The aim is to find the thickness of a film with (110) faces at which the electron affinity of Rb2IBr (P4/mmm) reaches 1.746 eV, within 0.005 eV. This is determined with PBEsol calculations in GPAW 26.7.0. Runs are available at 7.1, 10.6, 14.2 and 17.7 Å and at no intermediate or further settings.

At 10.6 Å, the first calculation gives 1.677 eV. The result is too low. A second run at 17.7 Å is needed to see the direction of the change and gives 1.746 eV. Since this is close enough to 1.746 eV, the search is complete.